Which of 9 crystals that contain chromium has an elastic constant C11 of 255.31 GPa, within 10.00 GPa? We calculate the elastic constant C11 one candidate at a time with SevenNet-l3i5 in SevenNet 0.13.0.

Earlier calculations give the volume per atom of each candidate, as the following table lists.

| candidate | structure | volume per atom (Å³) |
|---|---|---|
| Hf2CrN3 | P-3m1 | 10.648 |
| ZnCr4GeC2 | P-6m2 | 11.118 |
| Hf3CrMo2N6 | P3m1 | 10.828 |
| ZnCr4SiC2 | P-6m2 | 10.880 |
| VCr4CuS8 | F-43m | 17.783 |
| ZnCr4SnC2 | P-6m2 | 12.016 |
| HfNbCrN3 | P3m1 | 10.475 |
| VCr2N3 | R32 | 8.267 |
| CrAl5CuW | P4/mmm | 14.282 |

We let earlier results guide the choice: for crystals that contain chromium, the elastic constant C11 is mostly lower where the volume per atom is larger.

First we compute ZnCr4SiC2 and find an elastic constant C11 of 225.72 GPa. Too low, so we turn to a smaller volume per atom and pick HfNbCrN3 (10.475 Å³). The result is 261.59 GPa. That matches the target 255.31 GPa within the tolerance, and the search stops at this crystal after two runs.